At which pressure does the density of YAgSO (I-4m2) reach 5.90 g/cm³, within 0.02 g/cm³? Calculations with PET-MAD-S 1.6 in UPET answer the question. Calculations are available only at 0, 2, 4 and 6 GPa.

Starting at 0 GPa, the result is 5.66 g/cm³.

The value found up to this point is too low. Pressure raises the density, so the search moves to 4 GPa, where the result is 5.90 g/cm³. That is close enough to the target of 5.90 g/cm³, and the search stops here.